For CuPd (CsCl type), the density depends on the biaxial strain in the (111) plane. This search finds the biaxial strain in the (111) plane that gives a density of 10.88 g/cm³, within 0.01 g/cm³. The calculations are done with TM in VASP 6.6.1. Runs are possible only at the following settings: -1.5, -1, -0.5 and 0 %.

A first calculation is made at 0 %. It returns 10.82 g/cm³. The current value is too low. It is known that stretching a crystal usually lowers its density. The search therefore moves to -0.5 %, which gives 10.88 g/cm³. The result matches the target of 10.88 g/cm³ within the tolerance. No further runs are needed.